This entry searches for the pressure at which the volume per atom of ZrWO5 (I4mm) is 18.583 Å³, allowing 0.040 Å³. PBEsol calculations in Quantum ESPRESSO supply the values. The setup allows runs at 0, 1.5, 3, 4.5 and 6 GPa, with no settings in between or beyond these.

First run: at 0 GPa, the value is 19.484 Å³. So far the result is too high. It is known that pressure lowers the volume per atom. That points to 3 GPa as the next setting, and it gives 19.039 Å³. The straight line through the two latest points crosses the target at roughly 6.1 GPa. At 6 GPa, the nearest setting, the value is 18.599 Å³. This meets the target of 18.583 Å³ within the tolerance, which ends the search.